Our goal is a crystal with a maximum zone-centre phonon frequency without LO shift of 239.8 cm⁻¹, within 20.0 cm⁻¹, chosen from 12 crystals of 5 elements. The calculations use PET-MAD-S 1.6 in UPET, and we run them for one candidate at a time.

Before we begin, it helps to look at the volume per atom of each candidate. The values come from earlier calculations and are shown below.

```
candidate               volume per atom (Å³)
AlGaCu2SeS3 (P1)                      19.241
Ag2HgSnTe2S2 (Fmm2)                   29.107
CsKAgSbCl6 (P4/nmm)                   30.136
Cs2BaSnBr2Cl4 (I4/mmm)                40.540
Al2GaIn5Sb2N6 (Pm)                    17.130
Ga2InB3As2P4 (P1)                     17.243
Hg2GeSnSb3P (P1)                      30.680
Y3ScIn4B4N12 (P3m1)                   12.473
Cs2GaTlI3F3 (R3m)                     34.759
YInMoSnS8 (I-4m2)                     25.307
Ga2InSb3As2P4 (P1)                    24.757
CsRbTlSbCl6 (F-43m)                   35.637
```

When we choose among the candidates, a pattern from earlier results helps. In crystals of 5 elements, those with a larger volume per atom mostly have a lower maximum zone-centre phonon frequency without LO shift.

We begin the search with Ga2InSb3As2P4. The result is 362.0 cm⁻¹.

Since the value exceeds the target, the next candidate should have a larger volume per atom. The calculation for CsKAgSbCl6, whose volume per atom is 30.136 Å³, gives 281.0 cm⁻¹.

If we draw a straight line through the last two results, it reaches the target at a volume per atom of roughly 32.872 Å³. The closest remaining candidate is Cs2GaTlI3F3 (34.759 Å³), which gives 353.1 cm⁻¹.

This is further from the target than before, which the rule of thumb did not predict for Cs2GaTlI3F3. Clearly, other things besides the volume per atom play a part. We keep searching. Since the value exceeds the target, the next candidate should have a larger volume per atom. The calculation for Cs2BaSnBr2Cl4, whose volume per atom is 40.540 Å³, gives 248.3 cm⁻¹.

This falls within the tolerance, so the search is complete after four runs, and this crystal is our answer.